It was to be found which of 13 crystals of three elements reaches an electronic permittivity of 4.1, within 0.2. For this, the candidates were calculated one at a time with r2SCAN, using the unnamed plane-wave code.

The table below gives the band gap for each candidate, as obtained in earlier calculations.

| candidate | structure | band gap (eV) |
|---|---|---|
| Ge2SnN4 | P2_1/m | 1.6 |
| Na3NbSe4 | I-43m | 1.6 |
| Cs2PtF6 | Fm-3m | 3.3 |
| Ge2SnN4 | I-42d | 1.5 |
| LaAlO3 | R-3c | 4.4 |
| NaNbO3 | R-3 | 4.6 |
| Al3As2P | P3m1 | 1.7 |
| Hf3SnO8 | Immm | 3.4 |
| YAgO2 | R-3m | 2.9 |
| ZrZnN2 | P3m1 | 2.5 |
| Al3GaO6 | R-3 | 5.7 |
| Zr2N2O | I4/mmm | 2.0 |
| ZrGeO4 | I4_1/amd | 5.1 |

For crystals of three elements, a larger band gap has been found in earlier results to go mostly with a lower electronic permittivity. The choice was guided by this. First, Ge2SnN4 (P2_1/m) was calculated, with a result of 5.2. Too high a result was obtained, and the next candidate, ZrZnN2, was picked for its larger band gap of 2.5 eV. Its result is 7.9. The result for ZrZnN2 moved away from the target, against the rule of thumb, so the band gap is not all that counts. The search was continued. To bring the result down, Al3GaO6 was taken next, as its band gap of 5.7 eV is larger. It gave 3.2. From a straight line through the last two results, a band gap of about 5.1 eV would be needed. ZrGeO4, with 5.1 eV, is the closest of those left and gave 4.2. This agrees with the target of 4.1 within the tolerance, and the search was concluded with this crystal. In total, four runs were made.